Calculations with r2SCAN, run in VASP 6.6.1, were set up to find the number of layers at which the band gap of WMoSe2S2 (Cm) reached 1.288 eV, give or take 0.030 eV. The calculations started from structures that had already been relaxed with r2SCAN+D3(BJ). Only a fixed set of settings was available for the simulations: 1, 2, 3 and 5 layers.

The initial run was made at 3 layers and gave 1.139 eV. That was too low, and a single run could not show which way to go, so a second run followed at 5 layers. It gave 1.043 eV. That step went the wrong way, so the next run was at 2 layers, on the other side. It gave 1.280 eV. The value was within the tolerance of the target, which ended the search after three runs.